## Finding a crystal with a set band gap among crystals that contain gallium

Our task is to find, among 10 crystals that contain gallium, a crystal whose band gap is 0.385 eV, within 0.040 eV. Each candidate is calculated in turn with RPBE+D3, using GPAW.

Earlier calculations give the following values of mean nearest-neighbour distance for the candidates.

```
candidate       structure  mean nearest-neighbour distance (Å)
GaP                  R-3m                               2.3106
GaInP2              P-4m2                               2.4498
AlGa2InAs2N2         P3m1                               2.1705
AlGaPN             Pmc2_1                               2.0601
GaInSe2            P6_3mc                               2.5861
GaIn2As3            P-3m1                               2.7839
Al2GaInO6              R3                               1.9309
GaAs          zinc blende                               2.4851
GaIn2P3             P-3m1                               2.6759
GaSb          zinc blende                               2.6776
```

To choose the next candidate, we use a trend seen in earlier results for crystals that contain gallium: where the mean nearest-neighbour distance is larger, the band gap is mostly smaller. First we calculate GaP and find 0.895 eV. The result is above the target. We therefore try GaAs, with a larger mean nearest-neighbour distance of 2.4851 Å, and obtain 0.361 eV. This value is within the tolerance, so this crystal is the one we wanted.